Searching crystals that contain lutetium for a chosen bulk modulus

We look for a crystal among 13 crystals that contain lutetium whose bulk modulus is 134.6 GPa, within 5.0 GPa. The bulk modulus is calculated with PBEsol, using VASP, for one candidate after the other.

Earlier calculations give the mean nearest-neighbour distance for every candidate, as shown in the following table.

```
candidate	mean nearest-neighbour distance (Å)
LuYMgAl (F-43m)	3.1184
Lu2SeO2 (P-3m1)	2.3360
Lu2ScAlO6 (R3)	2.0023
LuH2 (fluorite)	2.1494
LuPd2Pb (Heusler)	2.9087
K2LaLuTe4 (C2/m)	3.1618
LuYO3 (R32)	2.2003
LuYAl2O6 (P4/mmm)	1.9762
Lu3MgO (Pm-3m)	2.5192
La3LuS4 (Pm-3m)	2.8512
KLuSn2O6 (P4/mmm)	2.1605
Lu3TiH8 (Pm-3m)	1.9927
LuScSi2O7 (C2)	1.7260
```

Among crystals that contain lutetium, earlier results suggest that the bulk modulus is mostly lower when the mean nearest-neighbour distance is larger. The search makes use of this trend.

For LuPd2Pb, the first candidate, the calculated bulk modulus is 115.6 GPa.

The value falls short of the target, so we go to a smaller mean nearest-neighbour distance. For La3LuS4 (mean nearest-neighbour distance 2.8512 Å), the result is 94.2 GPa.

Against the rule of thumb, La3LuS4 took us further from the target. The mean nearest-neighbour distance is clearly not the only factor, so the search continues. Since the result is below the target, we look for a smaller mean nearest-neighbour distance. Lu3MgO, at 2.5192 Å, gives 82.0 GPa.

For Lu3MgO, the value moved away from the target, contrary to the rule of thumb. This shows that the mean nearest-neighbour distance does not decide everything, and we continue. Since the result is below the target, we look for a smaller mean nearest-neighbour distance. Lu2ScAlO6, at 2.0023 Å, gives 178.6 GPa.

The linear estimate from the last two results is a mean nearest-neighbour distance of about 2.2377 Å. The closest remaining candidate is LuYO3, with 2.2003 Å, and it yields 154.0 GPa.

From a linear estimate, a mean nearest-neighbour distance of about 2.3564 Å should hit the target. Of the remaining crystals, Lu2SeO2 is closest at 2.3360 Å, and its result is 132.4 GPa.

With a result this close to 134.6 GPa, this crystal is the answer, found after six runs.